## Which biaxial strain in the (0001) plane brings Ga6AsN5 (P31m) to the wanted volume per atom

At which biaxial strain in the (0001) plane does Ga6AsN5 (P31m) reach a volume per atom of 13.391 Å³, within 0.030 Å³? I worked this out with MACE-MPA-0+D3(BJ) calculations in MACE 0.3.16. Only -1.2, 0, +1.2 and +2.4 % are available as settings for these runs.

First I tried 0 % and got 12.971 Å³. With the current value too low, and given that stretching a crystal usually gives it more volume, the sensible next step was +2.4 %. It produced 13.392 Å³. Since that falls inside the tolerance, no further runs were needed. In total it took two runs. An interpolation between the runs places exactly 13.391 Å³ at about +2.39 %.